### Finding a target net spin moment per atom among crystals that contain iron

Among 12 crystals that contain iron, a net spin moment per atom of 0.54 μB (tolerance 0.05 μB) is sought. Each candidate is calculated in turn with PBE using VASP 6.6.1. The structures used here come from an earlier relaxation with PBEsol.

Candidates and their density of states near the Fermi level, from prior calculations:

<table>
<tr><th>candidate</th><th>structure</th><th>DOS within 0.2 eV of the Fermi level (states/eV per atom)</th></tr>
<tr><td>FeCo6Pt</td><td>P4/mmm</td><td>1.15</td></tr>
<tr><td>MnFeCo3Pd3</td><td>R-3m</td><td>0.97</td></tr>
<tr><td>MnFe4Pt5</td><td>P2/m</td><td>0.73</td></tr>
<tr><td>FeCoB2</td><td>I-4m2</td><td>0.55</td></tr>
<tr><td>TiFePb2O6</td><td>P4/mmm</td><td>0.18</td></tr>
<tr><td>MgFeO2</td><td>R-3m</td><td>0.43</td></tr>
<tr><td>Fe3CoPt2</td><td>P3m1</td><td>1.16</td></tr>
<tr><td>FeB</td><td>Pnma</td><td>0.78</td></tr>
<tr><td>Ga2FeTe4</td><td>P-42m</td><td>0.39</td></tr>
<tr><td>MnFe3Co2Pt2</td><td>Pmmm</td><td>0.97</td></tr>
<tr><td>Mn2FeNi4Pt</td><td>Pmm2</td><td>1.11</td></tr>
<tr><td>Fe2N3</td><td>P-3m1</td><td>0.41</td></tr>
</table>

Earlier results for crystals that contain iron show that those with a higher density of states near the Fermi level mostly have a larger net spin moment per atom. This guides the choice.

1. The first candidate is TiFePb2O6, with a calculated net spin moment per atom of 0.34 μB.
2. To bring the value up, Ga2FeTe4 is taken next, with a higher density of states near the Fermi level of 0.39 states/eV per atom. It gives 0.55 μB.

It matches the target of 0.54 μB. Search complete after two runs.